Goal: a density of 6.954 g/cm³ (within 0.010 g/cm³) for InN (wurtzite), reached by changing the pressure. Calculations were done with PBEsol in Quantum ESPRESSO. Calculations could be set up at 0, 1.5, 3 and 6 GPa and at no other settings.

The search began at 6 GPa. The result was 7.232 g/cm³. Because pressure raises the density and the last result was too high, the next setting followed directly: 3 GPa. Its run gave 7.094 g/cm³. A linear estimate from the last two runs gave about 0.0 GPa. At 0 GPa, the nearest available setting, the result was 6.947 g/cm³. The value was within the tolerance, so we stopped after three runs.